## Screening crystals of four elements by volume per atom

Among 14 crystals of four elements, we want one whose volume per atom is 13.45 Å³, within 0.50 Å³. The volume per atom is calculated for each candidate in turn, with PBEsol in VASP. We already have the mean atomic mass for all candidates, as shown in the table.

| candidate | structure | mean atomic mass (u) |
|---|---|---|
| Zn3Sn2Se4S | Cm | 78.2 |
| Cu2Ag3PdSn2 | R3m | 99.3 |
| Cr2Hg4As3I3 | Pm | 126.0 |
| LuAl2InO6 | R3 | 44.0 |
| InNi2AuBi | P3m1 | 127.6 |
| NaSn2BiO6 | Cmm2 | 56.5 |
| AlGaBP3 | Imm2 | 33.4 |
| AlGaB4N6 | Pm | 18.7 |
| TaNbV2Si4 | Pmm2 | 61.0 |
| ZrWSiC | R3m | 78.8 |
| LiCdPdSn | F-43m | 86.1 |
| GaB2SbN2 | Cm | 40.2 |
| TiAlIrW | F-43m | 112.7 |
| HfTa2NbN4 | P2/m | 86.2 |

Earlier work on crystals of four elements gives a useful rule of thumb: higher mean atomic mass, mostly larger volume per atom. That is what steers the next pick.

1. The first candidate is TaNbV2Si4, and its volume per atom comes out at 14.27 Å³.
2. That is too high, so we move to a crystal with a lower mean atomic mass: NaSn2BiO6, at 56.5 u. It gives 13.42 Å³.

This is the crystal we were looking for, so the search stops after two runs.